### Following the band gap of Al2SiO5 (P-1) as the pressure changes, up to the target value

We want the pressure at which Al2SiO5 (P-1) has a band gap of 6.863 eV, give or take 0.010 eV. To find it we run r2SCAN calculations with VASP. Keep in mind, though, that runs are possible at 0, 1.5, 3 and 4.5 GPa and nowhere in between.

We start at 0 GPa, which gives 6.638 eV.

An extreme setting was tried first, and its value is too low. The search therefore moves to the remaining side, starting with 1.5 GPa, which yields 6.716 eV.

A straight line through the last two runs reaches the target at about 4.3 GPa. The nearest setting we can use is 4.5 GPa, and it gives 6.865 eV.

This lands close enough to 6.863 eV, so we are done after three runs.

If you want the whole sequence at a glance, every run so far is in the table below, in the order it was made.

\begin{tabular}{lr}
\hline
pressure (GPa) & band gap (eV) \\
\hline
0 & 6.638 \\
1.5 & 6.716 \\
4.5 & 6.865 \\
\hline
\end{tabular}